With MACE-MPA-0 in MACE, the longitudinal speed of sound of 14 crystals that contain gallium is calculated in turn to find one within 0.20 km/s of 6.85 km/s. Earlier calculations give the mean nearest-neighbour distance of each candidate:

| candidate | mean nearest-neighbour distance (Å) |
|---|---|
| Mg2Al3GaO8 (Cm) | 1.9200 |
| AlGa2In2N5 (R-3m) | 2.1696 |
| GaBiSb2Se6 (P1) | 2.5448 |
| GaFe3Co4 (P4/mmm) | 2.4716 |
| Ga2CdO4 (R3m) | 1.9706 |
| LiGaSe2 (I-42d) | 2.4807 |
| AlGa3InBP6 (P1) | 2.2483 |
| Ga4SbAsP2 (R3m) | 2.4352 |
| LiMgGa2 (P2/m) | 2.8307 |
| BaMgGa (P4/nmm) | 3.1318 |
| MgScGa3CdO8 (R3m) | 2.0358 |
| YGaN2 (P4/mmm) | 2.3140 |
| GaAuSe2 (P3m1) | 2.4939 |
| CaGa5 (F-43m) | 2.9421 |

For crystals that contain gallium, earlier results link a larger mean nearest-neighbour distance to lower values of longitudinal speed of sound in most cases, which guides the choice of candidate. The first candidate is GaFe3Co4, with a longitudinal speed of sound of 6.44 km/s. That is too low, so a crystal with a smaller mean nearest-neighbour distance comes next: YGaN2, with 2.3140 Å. It gives 6.74 km/s. That meets the target of 6.85 km/s, and the search stops after two runs.